**Finding the right strain along [001] under uniaxial stress for a chosen volume per atom in LaB6 (Pm-3m)**

The question here is which strain along [001] under uniaxial stress brings the volume per atom of LaB6 (Pm-3m) to 10.336 Å³, within 0.010 Å³. We answer it with PBEsol calculations in GPAW. The possible settings are 0, +1, +2 and +3 %. Runs at other values are not an option.

At +1 %, the first calculation comes out at 10.145 Å³. The value so far is too low. Since stretching a crystal usually gives it more volume, the next setting to try is +3 %, which gives 10.329 Å³. That is within the tolerance, so the search ends here after two runs.